Search over pressure for WMoTe4 (P-6m2). Target band gap: 0.523 eV ± 0.010 eV. Method rev-vdW-DF2, program VASP. We can compute at 0, 1, 2 and 4 GPa, and at no setting in between.

Starting at 0 GPa: 0.740 eV. Too high on the first run, which already used an extreme setting. The search can only continue on the opposite side. 2 GPa gives 0.613 eV.

Straight-line estimate: 3.4 GPa. Next run at 4 GPa, the nearest available, returns 0.529 eV. This is within tolerance of the target, so the search ends.

Below is each run from this entry, listed in the order it was made.

```
pressure (GPa),band gap (eV)
0,0.740
2,0.613
4,0.529
```